Target: volume per atom of Fe7Co6Ni (P2/m) equal to 11.68 Å³ (tolerance 0.01 Å³). Varied: biaxial strain in the (001) plane. Method: MEAM, LAMMPS 22 Jul 2025. The permitted settings are -1, -0.5, 0, +0.5 and +1 %. No other values can be requested.

The search starts at 0 %, which gives 11.64 Å³. Value so far: too low. Physically, stretching a crystal usually gives it more volume. The search therefore moves to +1 %, with the result 11.72 Å³.

A linear estimate based on the last two runs gives +0.50 %. The closest available setting is +0.5 %. It yields 11.68 Å³. The result matches 11.68 Å³ within the tolerance. The search ends after three runs.